# The density of crystals that contain sulfur: finding a suitable crystal

Which of 12 crystals that contain sulfur has a density of 2.20 g/cm³, within 0.20 g/cm³? To answer this, we calculate the density of one candidate after another with rev-vdW-DF2 in VASP.

The table below gives the mean atomic mass of every candidate, which is known beforehand.

| candidate | mean atomic mass (u) |
|---|---|
| Sn2SeS (Cm) | 87 |
| NiPtS2 (R3m) | 79 |
| SiS2 (P2_1/c) | 31 |
| CdS (Cmcm) | 72 |
| W2SeS3 (P2_1/m) | 90 |
| Zn3SnS4 (Pm) | 55 |
| In5BiS9 (Cm) | 71 |
| MoTeS (P-3m1) | 85 |
| Hg6SeS5 (P-4m2) | 120 |
| CaSe4S (Pmn2_1) | 65 |
| TaSbS4 (P-6m2) | 72 |
| CdSnTeS (Pmn2_1) | 98 |

Since earlier results for crystals that contain sulfur show that a higher mean atomic mass mostly accompanies a higher density, we let the mean atomic mass guide the choice. For W2SeS3, the first candidate, the density is found to be 8.04 g/cm³. Since the value is too high, the next candidate should have a lower mean atomic mass. We choose SiS2 (31 u), which gives 2.25 g/cm³. This meets the requirement, and the search is complete after two runs.